The pressure is sought at which LiCuO2 (C2/m) has a lattice parameter a of 5.566 Å, within 0.020 Å, using calculations with optB88-vdW in SIESTA. Runs could be performed at 0, 2.5, 5 and 10 GPa and at no other settings.

A first calculation at 10 GPa gives 5.424 Å. Since pressure usually shortens the lattice parameters and the present value is too low, 2.5 GPa is the natural next setting. It yields 5.641 Å.

A straight line through the last two runs reaches the target at about 5.1 GPa. The nearest available setting, 5 GPa, gives 5.559 Å. This lies within the tolerance, and the search ends after three runs.